The aim is to find, among 9 crystals that contain gallium, one with a longitudinal speed of sound of 6.8 km/s, to within 0.1 km/s. Candidates are calculated one after another with PET-OMAD-S, using UPET. The mean nearest-neighbour distance of each candidate is known from earlier calculations:

```json
[
  {"candidate": "AlGa3Sb4", "structure": "R3m", "mean nearest-neighbour distance (Å)": 2.65},
  {"candidate": "GaRu2P", "structure": "P2_1", "mean nearest-neighbour distance (Å)": 2.33},
  {"candidate": "Ga2In2SbP3", "structure": "Cmm2", "mean nearest-neighbour distance (Å)": 2.46},
  {"candidate": "Ga2In2Sb3P", "structure": "R3m", "mean nearest-neighbour distance (Å)": 2.59},
  {"candidate": "Al2GaAs3", "structure": "I-4m2", "mean nearest-neighbour distance (Å)": 2.46},
  {"candidate": "Al3GaAs3P", "structure": "R3m", "mean nearest-neighbour distance (Å)": 2.42},
  {"candidate": "TiGa3N4", "structure": "Pm-3m", "mean nearest-neighbour distance (Å)": 2.12},
  {"candidate": "GaIn3N4", "structure": "Pm-3m", "mean nearest-neighbour distance (Å)": 2.29},
  {"candidate": "Ga4CdBi4S", "structure": "R3m", "mean nearest-neighbour distance (Å)": 2.63}
]
```

The choice is guided by a trend seen earlier for crystals that contain gallium. Those with a larger mean nearest-neighbour distance mostly show a lower longitudinal speed of sound. The search begins with AlGa3Sb4, whose longitudinal speed of sound is 4.0 km/s. Below the target. Next is GaRu2P, with a mean nearest-neighbour distance of 2.33 Å, which is smaller. The calculation gives 5.7 km/s. Through the last two results a straight line suggests a mean nearest-neighbour distance near 2.12 Å. TiGa3N4, at 2.12 Å, is the nearest of the remaining candidates and gives 8.0 km/s. From the last two results, a straight line meets the target at a mean nearest-neighbour distance of roughly 2.23 Å. Among those left, GaIn3N4 is nearest with 2.29 Å, and its result is 6.3 km/s. After four runs, the search ends without a match. The results so far, together with the rule that guided the search, place the wanted mean nearest-neighbour distance between 2.12 Å and 2.29 Å, but none of the untried candidates falls in that range. The closest result was that of GaIn3N4, at 6.3 km/s.